At what share of Cl replaced by Br does the density of K2PdCl4 (P4/mmm) come to 3.430 g/cm³, to within 0.040 g/cm³? I looked for it with PBEsol, run in VASP. At the moment the only settings I can compute are 0, 25, 75 and 100 %.

The first run, at 25 %, gives 2.978 g/cm³. That is too low. One run doesn't show which way to go, so I made a second one at 0 %. It gives 2.714 g/cm³. A linear estimate through the last two runs points to about 68 %. 75 % is the nearest setting available, and it gives 3.427 g/cm³. That is close enough to the target of 3.430 g/cm³, and I stopped there.

This table gives each run in the order I made it.

```
share replaced (%)  density (g/cm³)
25                            2.978
0                             2.714
75                            3.427
```